Among 8 crystals of space group Pm, which one has a minimum direct gap of 2.476 eV to within 0.030 eV? I find out by calculating candidates one by one with r2SCAN+D3(BJ), in GPAW 26.7.0.

The formation energy of each candidate is known from earlier calculations and is listed below.

```
candidate    formation energy (eV/atom)
In8Se7S                          -0.679
Bi5Sb3Se12                       -0.370
TaNb2VO10                        -2.784
Al8Se7S                          -0.843
WSeS                             -0.814
GaIn3Te4                         -0.435
Ga8Se7S                          -0.703
Ga3In5Se5S3                      -0.690
```

I choose candidates with the help of earlier results for crystals of space group Pm: in these, the formation energy and the minimum direct gap mostly move in opposite directions, so a higher formation energy points to a smaller minimum direct gap.

The first candidate is Ga3In5Se5S3, and its minimum direct gap comes out as 1.084 eV.

To bring the value up I take TaNb2VO10, whose formation energy of -2.784 eV/atom is lower. It yields 2.475 eV.

The search is complete after two runs, since this is the crystal sought.